Pressure as a control on the volume per atom of Sc (hcp)

For Sc (hcp), the question is which pressure yields a volume per atom of 23.5 Å³ within 0.1 Å³. Calculations with PBEsol, carried out in Quantum ESPRESSO, provide the answer. It should be kept in mind that the calculations were restricted to 0, 2, 4 and 6 GPa.

The first run, at 2 GPa, gives 22.8 Å³. The current value is too low, and the physics offers a clear guide here: pressure lowers the volume per atom. Following this, the search turns to 0 GPa, where the value is 23.6 Å³. The value falls within the tolerance, and the search stops here, having used two runs.